The question was at which share of Ni replaced by Co the net spin moment per atom of LaZnNi4 (P-6m2) would reach 0.572 μB, within 0.030 μB, and we answered it with optB88-vdW calculations in VASP. The structures we used had already been relaxed with PBEsol, a different method from the one used here. Only the settings 12.5, 50, 75 and 100 % are admissible for the calculations.

We started at 50 % and got 0.357 μB. That was too low, and from one run we could not tell which way to move, so we ran a second one at 75 %. It gave 0.553 μB. That was within the tolerance, so we stopped there.